**Search over strain along [111] under uniaxial stress for a target volume per atom of Mg2Si (antifluorite)**

Calculations with WC in Quantum ESPRESSO 7.5 were used to find the strain along [111] under uniaxial stress giving Mg2Si (antifluorite) a volume per atom of 21.28 Å³, within 0.02 Å³. The set of settings was fixed in advance at -1, 0, +1 and +2 %, so runs could be made at these values only.

The search began at −1 %, which gave 21.14 Å³. The result up to this point was too low, and stretching a crystal usually gives it more volume. The search therefore went on with 0 %, which gave 21.27 Å³. With this the target was reached within the tolerance. The search took two runs in total.